**Searching crystals that contain fluorine for a given static permittivity**

Calculations with r2SCAN+D4 in the unnamed code are run on 10 crystals that contain fluorine in turn. The aim is a static permittivity of 7.3. The tolerance is 0.3.

Earlier calculations provide the starting data. The table lists the minimum direct gap for each candidate.

\begin{tabular}{lr}
\hline
candidate & minimum direct gap (eV) \\
\hline
HgH4C3NF2 (P-1) & 2.797 \\
RbZnF3 (cubic perovskite) & 6.274 \\
CdF2 (fluorite) & 4.322 \\
RbAsF6 (R-3) & 6.687 \\
BaSrCu2S2F2 (P4mm) & 2.023 \\
RbPF6 (R-3) & 8.664 \\
CaF2 (fluorite) & 8.328 \\
CaF2 (Pnnm) & 7.623 \\
RbMgF3 (cubic perovskite) & 8.525 \\
RbCdF3 (cubic perovskite) & 5.662 \\
\hline
\end{tabular}

In earlier results for crystals that contain fluorine, the minimum direct gap and the static permittivity mostly move in opposite directions. Candidates with a larger minimum direct gap are therefore expected to have a lower static permittivity. This guides the choice.

The first candidate is BaSrCu2S2F2. Its static permittivity comes out as 12.5.

The value exceeds the target. A crystal with a larger minimum direct gap is chosen next: RbAsF6, at 6.687 eV. It gives 4.4.

Fitting a straight line to the last two results gives a minimum direct gap of about 5.017 eV. Of the candidates left, RbCdF3 is closest, with 5.662 eV. It yields 11.6.

A linear estimate from the last two results points to a minimum direct gap of about 6.274 eV. The closest remaining candidate is RbZnF3, with 6.274 eV. Its result is 7.3.

This crystal is the one that was looked for. The search ends here.